The question is which of 9 crystals of space group Cmmm has a formation energy of -1.5918 eV/atom, within 0.1000 eV/atom. The formation energy is calculated one candidate at a time with PBE in VASP 6.6.1.

Each candidate's mean atomic mass is already known. The table below shows these values.

| candidate | mean atomic mass (u) |
|---|---|
| RuSnSe4 | 89.3 |
| NiCuF4 | 33.0 |
| Zr2SiGeO8 | 34.3 |
| Er2TmMn13B2 | 68.8 |
| TiNbSi2 | 49.2 |
| MgNb2O6 | 34.0 |
| TiNbO4 | 34.1 |
| Mn2Fe2N | 47.1 |
| TbFe2RhGe2 | 86.5 |

Among crystals of space group Cmmm, a higher mean atomic mass mostly goes with a higher formation energy. The search uses this rule to choose the next candidate.

The search begins with TiNbSi2, which gives a formation energy of -0.4296 eV/atom.

Too high, so we move to a lower mean atomic mass. The candidate is NiCuF4, at 33.0 u. The calculation yields -1.6051 eV/atom.

This matches the target of -1.5918 eV/atom within the tolerance. It is the crystal that was sought.